The task is to find the strain along [0001] under uniaxial stress at which InP (wurtzite) has a band gap of 0.93 eV, to within 0.01 eV. The band gap is calculated with r2SCAN in the unnamed plane-wave code. Runs are possible at -1, 0, +1 and +2 % and at no other setting.

A first run is made at 0 %, and it gives 1.10 eV. The first result exceeds the target. A second point is needed to see the direction, so we calculate at +1 % and get 1.02 eV.

The linear estimate from the last two runs is about +2.1 %. The closest setting we can use is +2 %, and there the result is 0.93 eV. Since this value lies within the tolerance, no further run is needed.